Question: at which biaxial strain in the (001) plane does the maximum atomic spin moment of Hf2CoPt3Si4 (P-4m2) reach 0.95 μB, within 0.01 μB? Calculations with PBE in VASP answer it. Runs can be made only at 0, +1.5, +3 and +4.5 %. Settings in between cannot be run.

The first run is at +1.5 %. It gives 0.81 μB. This is too low. One run does not show the direction. A second run at +4.5 % gives 0.94 μB. At +4.5 %, 0.94 μB. The target of 0.95 μB is reached.